### Searching crystals of space group Amm2 that contain nitrogen for a chosen formation energy

Among 9 crystals of space group Amm2 that contain nitrogen, one with a formation energy of -0.6784 eV/atom within 0.0400 eV/atom is the goal. We compute the formation energy candidate by candidate with LDA in VASP.

Earlier calculations give the volume per atom of each candidate, as the table below lists.

```
candidate  volume per atom (Å³)
In4P3N                   22.111
In4Sb3N                  27.989
Ta2NbCN2                 11.307
TiTa2CN2                 11.116
Ta2VCN2                  10.758
SnH5CI3N2                19.461
Ga4P3N                   17.317
In4As3N                  23.905
Al4P3N                   17.224
```

Earlier results for crystals of space group Amm2 that contain nitrogen show that those with a larger volume per atom mostly have a higher formation energy, and this guides the choice of the next candidate. The search starts with In4Sb3N, whose formation energy comes out at 0.1103 eV/atom. Since the value is too high, the search moves to Ga4P3N, whose volume per atom is smaller at 17.317 Å³. Its result is -0.3324 eV/atom. To bring the result down, the next candidate is Ta2NbCN2, whose volume per atom of 11.307 Å³ is smaller. It gives -1.1513 eV/atom. Since the value is too low, the search moves to Al4P3N, whose volume per atom is larger at 17.224 Å³. Its result is -0.6670 eV/atom. With this result, the search has found the crystal it looks for.